### A crystal with a set maximum zone-centre phonon frequency without LO shift, sought among crystals of four elements

Which of 12 crystals of four elements has a maximum zone-centre phonon frequency without LO shift of 400.22 cm⁻¹, to within 6.00 cm⁻¹? To answer this, the maximum zone-centre phonon frequency without LO shift is calculated for one candidate at a time, with rev-vdW-DF2 in CP2K.

Earlier calculations give the volume per atom for every candidate, as set out in the following table.

| candidate | volume per atom (Å³) |
|---|---|
| Ga3CuAs2Se2 (P-4m2) | 23.27 |
| CaYSbS (P4/mmm) | 26.90 |
| ZrSnSe2S2 (P2/m) | 24.79 |
| WSnSe2S2 (P-6m2) | 21.75 |
| SrAlGeH (P3m1) | 19.73 |
| LaYGa4Rh6 (P6/mmm) | 17.47 |
| Zn2AlAuTe4 (I-42m) | 30.16 |
| Rb2Ca2BrCl5 (Cmmm) | 31.70 |
| HfSnSe2S2 (Pm) | 24.80 |
| Rb2Sr2I3Cl3 (Pmmm) | 43.79 |
| Rb2Ge2I3Cl3 (Pmmm) | 35.89 |
| K2CuAsCl6 (Fm-3m) | 24.80 |

Within crystals of four elements, earlier calculations suggest that a larger volume per atom usually comes with a lower maximum zone-centre phonon frequency without LO shift. That tendency guides which candidate is tried next.

1. For the first candidate, HfSnSe2S2, the maximum zone-centre phonon frequency without LO shift comes out at 302.04 cm⁻¹.
2. As the result lies below the target, the next choice is WSnSe2S2, with a smaller volume per atom of 21.75 Å³. It gives 402.99 cm⁻¹.

This crystal is therefore the one we were looking for, and no further candidates need checking.